### Search among films that contain sulfur by electron affinity

Sought is the one among 12 films that contain sulfur whose electron affinity equals 3.284 eV within 0.070 eV. Each candidate is calculated in turn with HSE06 using VASP. Geometries come from an earlier relaxation with PBE. Listed below is the band gap for each candidate, as found in earlier calculations.

```
candidate            crystal structure                   film  band gap (eV)
Zn2SeS(11-20)                     P3m1                  3.9 Å            4.0
Ge3TeSeS(010)                       Cm                  8.0 Å            1.4
Si4SO7(010)                          –  9 Å, S at the surface            2.2
HfPbS3(010)                       Pnma                  7.6 Å            2.7
Zr3Ti3S4O8(001)                      –  8 Å, S at the surface            2.5
CdS(110)                   zinc blende                 16.7 Å            2.4
Zn3Te2S(100)                     I-4m2                  6.3 Å            2.3
Cd3SeS2(11-20)                    P3m1                  6.4 Å            2.6
Na2S(010)                         Pnma                  6.5 Å            2.7
Zn2Hg2TeSe2S(11-20)                R3m                 10.7 Å            1.6
ScCuS2(11-20)                     P3m1                  3.8 Å            2.8
Cd2HgSeS2(11-20)                  P3m1                  8.5 Å            2.0
```

Earlier results for films that contain sulfur show that those with a larger band gap mostly have a smaller electron affinity. This guides the choice of candidates.

The search begins with Cd3SeS2(11-20), which gives 3.826 eV. This is too high, so a crystal with a larger band gap comes next: ScCuS2(11-20), whose band gap is 2.8 eV. It gives 3.272 eV. At 3.272 eV, the value for ScCuS2(11-20) meets the target of 3.284 eV, found after two runs.